**Adjusting the share of Al replaced by Ga to obtain a chosen lattice parameter a for AlAgSe2 (P-4m2)**

At which share of Al replaced by Ga does the lattice parameter a of AlAgSe2 (P-4m2) come to 3.950 Å, within 0.001 Å? This question is answered here with PBEsol calculations in the unnamed plane-wave code. Only the settings 0, 33.3, 66.7 and 100 % were available for the runs.

A first run was made at 100 % and gave 3.963 Å. Run one used an end setting and came out too high. That leaves settings on one side only. Next is 66.7 %, which gives 3.955 Å. From a linear estimate based on the last two runs, the target should be reached at about 46 %. Running at the nearest available setting, 33.3 %, gives 3.950 Å. That is within the tolerance, so this run concluded the search.